Selecting one of the crystals of space group Pm by density

Using UPET with PET-OMat-S, the density is calculated for candidates from 12 crystals of space group Pm, one at a time, until one reaches 5.07 g/cm³ within 0.30 g/cm³. The search is guided by the mean atomic mass, which is already known for all candidates:

| candidate | mean atomic mass (u) |
|---|---|
| PdPt3Si4 | 100.5 |
| ZrTiSiGe | 60.0 |
| NiPt2RuGe4 | 105.1 |
| Ni3Pd3SiGe2 | 74.3 |
| Ga3In3SbAs4P | 83.8 |
| CoRuSiGe | 65.2 |
| Al4PN3 | 22.6 |
| ZrTi3Si3Ge | 49.0 |
| PtIr3Si3Ge | 116.1 |
| Al7GaP4N4 | 27.4 |
| La3LuO6 | 68.8 |
| Zr2NbNiSi4 | 55.8 |

In earlier work on crystals of space group Pm, those with a higher mean atomic mass were mostly found to have a higher density. Candidates are picked with this in mind.

The first candidate is PtIr3Si3Ge, whose density comes out at 12.75 g/cm³. This is too high, so a crystal with a lower mean atomic mass comes next: ZrTi3Si3Ge, whose mean atomic mass is 49.0 u. It gives 5.08 g/cm³. This crystal is therefore the one being looked for.